Among 16 crystals that contain potassium, we look for one whose volume per atom is 27.73 Å³, to within 3.00 Å³. Each candidate is calculated in turn with SCAN, using VASP 6.6.1. What we know in advance is the mean atomic mass of each candidate, shown in the table below.

| candidate | structure | mean atomic mass (u) |
|---|---|---|
| KIO3 | R3m | 42.80 |
| Cs3K | Fm-3m | 109.46 |
| K3Bi | Fm-3m | 81.57 |
| KCu4O3 | P4/mmm | 42.66 |
| KCdCClO3 | P-6m2 | 35.28 |
| KCdHCO3 | P-6m2 | 30.36 |
| KGaHg2 | F-43m | 127.50 |
| KYSn2O6 | Fm-3m | 46.14 |
| KInSn | half-Heusler | 90.88 |
| KCl | rock salt | 37.27 |
| K2PbPBr | Cmmm | 79.25 |
| CsK3 | Fm-3m | 62.55 |
| KScZr2O6 | Pmm2 | 36.25 |
| KNaTe | half-Heusler | 63.23 |
| KYSn2O6 | Amm2 | 46.14 |
| KNa3Te2 | P-4m2 | 60.54 |

For crystals that contain potassium, previous results indicate that the mean atomic mass and the volume per atom tend to rise together, those with a higher mean atomic mass mostly having a larger volume per atom. We use this to pick candidates. The search starts with CsK3. Its volume per atom is 84.51 Å³. Too high. Following the rule of thumb, we choose KCdHCO3, whose mean atomic mass of 30.36 u is lower, and find 13.24 Å³. A straight line through the last two results puts the target at a mean atomic mass of about 36.90 u. Of the remaining candidates, KCl comes nearest, at 37.27 u, and it gives 30.68 Å³. With this, the crystal that matches the target of 27.73 Å³ has been found.